Calculations with PBE in VASP serve to find the strain along [010] under uniaxial stress at which the volume per atom of GaInSbAs (Pmm2) equals 30.158 Å³ within 0.020 Å³. Calculations are available only at -1, 0, +1 and +2 %.

A first calculation at 0 % gives 29.862 Å³. It is known that stretching a crystal usually gives it more volume. As the current value is too low, the next run uses +1 % and gives 30.013 Å³. Drawn through the last two runs, a straight line meets the target at about +2.0 %. The next run is at +2 %, the nearest setting, and gives 30.159 Å³. The result meets the target of 30.158 Å³ within the tolerance, so the search stops here.